**Finding the strain along [001] under uniaxial stress that gives GeSn3O8 (Cmmm) a chosen mean nearest-neighbour distance**

For GeSn3O8 (Cmmm), the question is which strain along [001] under uniaxial stress brings the mean nearest-neighbour distance to 1.9954 Å within 0.0006 Å. Calculations with PBE in CP2K were used to find out. In practice, runs were possible at the following settings and no others: -3, -2, -1 and 0 %.

Starting at 0 % gives a value of 2.0081 Å. It is known that stretching a crystal usually moves its atoms apart. As the result up to this point was too high, this pointed towards -1 %, which gave 2.0054 Å. The value moved towards the target without reaching it, so -2 % was tried next and gives 2.0005 Å. A linear estimate based on the last two runs gives about -3.0 %. The nearest available setting is -3 %, and there the result is 1.9955 Å. This lies close enough to the target of 1.9954 Å, and the search was therefore stopped after four runs.